Calculations with PBEsol, carried out in VASP, are used to find the biaxial strain in the (001) plane that brings the mean nearest-neighbour distance of ZrTi3O8 (Immm) to 1.970 Å, within 0.002 Å. The data cover the settings -1, 0, +1 and +2 % and no others.

At 0 %, the starting point, the result is 1.958 Å.

It is known that stretching a crystal usually moves its atoms apart. With the current value too low, the next run uses +2 % and yields 1.979 Å.

Drawing a straight line through the two latest results puts the target near +1.1 %. At +1 %, the nearest setting, the result is 1.969 Å.

Here the result is close enough to 1.970 Å to fall within the tolerance, which ends the search.